**Zr4Se7S (single layer): adjusting the biaxial strain in its plane to set the film height**

The question is at which biaxial strain in its plane the film height of Zr4Se7S (single layer) reaches 3.11 Å, within 0.01 Å. I answered it with PBE calculations in the unnamed plane-wave code. The set of possible settings is fixed: -1.5, 0, +1.5 and +3 %.

The first run, at 0 %, gives 3.22 Å. That is too high, and one run does not show which way to go, so the second run is at −1.5 %. It gives 3.28 Å. A straight line through the last two runs reaches the target at about +2.8 %. The nearest available setting is +3 %, which gives 3.11 Å. With this result inside the tolerance, the search is complete after three runs.